Finding the strain along [0001] under uniaxial stress that gives HfB2 (P6/mmm) a chosen basal-plane product of resistivity and mean free path

Our question is at what strain along [0001] under uniaxial stress the basal-plane product of resistivity and mean free path of HfB2 (P6/mmm) reaches 20.496 ×10⁻¹⁶ Ω m², allowing a tolerance of 0.030 ×10⁻¹⁶ Ω m². To answer it, we run calculations with PBEsol in the unnamed code. Only -2.4, -1.6, -0.8 and 0 % are available as settings for the runs, and any answer must be chosen from among them.

We begin with a first run at 0 %, which gives 21.012 ×10⁻¹⁶ Ω m². Since the first run sat at the edge of the available settings and its value was too high, all remaining candidates lie on one side. Of these, −1.6 % comes next, and it gives 20.840 ×10⁻¹⁶ Ω m². That step helped, though not enough. Going further, to −2.4 %, we get 20.509 ×10⁻¹⁶ Ω m². That result is close enough to the target, 20.496 ×10⁻¹⁶ Ω m², and the search ends after three runs.